The search covers 11 crystals of space group R3m, looking for a band gap of 0.9 eV give or take 0.1 eV. Each candidate is calculated in turn, with PBE+U in Quantum ESPRESSO. The structures had been relaxed beforehand with PBE.

Each candidate's mean atomic mass is known beforehand. The values are as follows.

| candidate | mean atomic mass (u) |
|---|---|
| Zn2TeSe | 84.33 |
| MgZn3HgS5 | 58.13 |
| MgZnO2 | 30.42 |
| Zn4TeSeS2 | 66.53 |
| Mg2ZnGeO4 | 31.33 |
| TiSnPb2O6 | 67.70 |
| Cd2TeSe | 107.85 |
| MgCoO2 | 28.81 |
| Hg2TeSe | 151.94 |
| Hg4TeSeS2 | 134.13 |
| Mg2ZnCdO4 | 36.30 |

Earlier results suggest a rule for crystals of space group R3m. Those with a higher mean atomic mass mostly show a smaller band gap, and the next candidate is picked accordingly. The search starts with Zn2TeSe, whose band gap comes out at 0.5 eV. Too low. The next candidate should have a lower mean atomic mass, so Zn4TeSeS2 (66.53 u) is tried. It gives 0.3 eV. Zn4TeSeS2 does not follow the guide: its result is further off. Mean atomic mass alone does not decide the matter, and the search continues. Since the value is too low, Mg2ZnGeO4 is chosen for its lower mean atomic mass of 31.33 u. Its result is 1.8 eV. Linear estimate from the last two results: a mean atomic mass of about 52.45 u. The closest remaining candidate is MgZn3HgS5, at 58.13 u. It gives 0.9 eV. The crystal matches the target of 0.9 eV, so no further crystals need checking.